Maximum zone-centre phonon frequency without LO shift across crystals of four elements: locating a wanted value

Our target is a maximum zone-centre phonon frequency without LO shift of 962 cm⁻¹, with a tolerance of 20 cm⁻¹, somewhere among 10 crystals of four elements. We calculate the candidates one by one with MACE-MPA-0+D3(BJ) in MACE 0.3.16. The following table gives the mean nearest-neighbour distance for each candidate, as obtained in earlier calculations.

| candidate | structure | mean nearest-neighbour distance (Å) |
|---|---|---|
| LiLaSn2O6 | Fm-3m | 2.1846 |
| SrTiAl2O6 | I-42m | 1.9637 |
| HfSnSe2S2 | P3m1 | 2.6006 |
| ScTaPb2O6 | I4/m | 2.1441 |
| Zn5CdSe2S4 | P3m1 | 2.3595 |
| LaScTa2O8 | Cm | 1.9907 |
| MgSiAs2O8 | Amm2 | 1.7380 |
| TiSnSe2S2 | P3m1 | 2.5450 |
| Pb4BiSb3O14 | R-3m | 2.2193 |
| AlInCu2O4 | C2/m | 1.9038 |

In earlier results for crystals of four elements, the maximum zone-centre phonon frequency without LO shift has mostly been lower where the mean nearest-neighbour distance is larger, so the mean nearest-neighbour distance serves as a guide for picking candidates.

Our first calculation, for LiLaSn2O6, gives a maximum zone-centre phonon frequency without LO shift of 847 cm⁻¹.

The target lies above this result, so the search continues with ScTaPb2O6, which has a smaller mean nearest-neighbour distance of 2.1441 Å. It yields 788 cm⁻¹.

With ScTaPb2O6, the value moved away from the target instead of toward it. The mean nearest-neighbour distance alone does not decide the outcome, and we continue. Since the value is too low, we pick SrTiAl2O6, whose mean nearest-neighbour distance is smaller at 1.9637 Å. The calculation gives 787 cm⁻¹.

Against the rule of thumb, SrTiAl2O6 takes us further from the target. Clearly other factors matter besides the mean nearest-neighbour distance, so the search continues. Since the value is too low, we pick MgSiAs2O8, whose mean nearest-neighbour distance is smaller at 1.7380 Å. The calculation gives 966 cm⁻¹.

Since this matches 962 cm⁻¹ within the tolerance, the search ends with this crystal.